A minimum optical phonon frequency of 130 cm⁻¹, within 1 cm⁻¹, is targeted for WMo (Cmmm) by varying the biaxial strain in the (010) plane. All runs were made in LAMMPS with EAM. Only a fixed set of settings can be used for the runs, namely 0, +1.5, +3 and +4.5 %.

The first run, at 0 %, gives 150 cm⁻¹. A result that is too high at the edge of the range leaves only one direction open. Accordingly, +3 % was chosen next, giving 133 cm⁻¹. The direction was correct but the step was too short. At +4.5 %, further along, 130 cm⁻¹ is obtained. The result is close enough to the target of 130 cm⁻¹, and three runs were needed in total.